At which biaxial strain in the (001) plane does GeO2 (rutile) have a maximum zone-centre phonon frequency without LO shift of 800.75 cm⁻¹, within 3.00 cm⁻¹? The calculations below, done with PBEsol in Quantum ESPRESSO, answer this. The available settings for runs are -1.6, -0.8, 0, +0.8 and +1.6 %, and no others.

I started at -0.8 %, which gives 831.62 cm⁻¹. Since the result is too high and a single run shows no direction, I ran 0 % next. It gives 816.72 cm⁻¹.

The last two runs give a linear estimate of about +0.86 %. The next run is at +0.8 %, the nearest setting, and gives 802.48 cm⁻¹. The result is within the tolerance. The search is finished after three runs.

For reference, the full list of runs, oldest first:

| strain (%) | max. phonon at Γ, no LO shift (cm⁻¹) |
|---|---|
| -0.8 | 831.62 |
| 0 | 816.72 |
| 0.8 | 802.48 |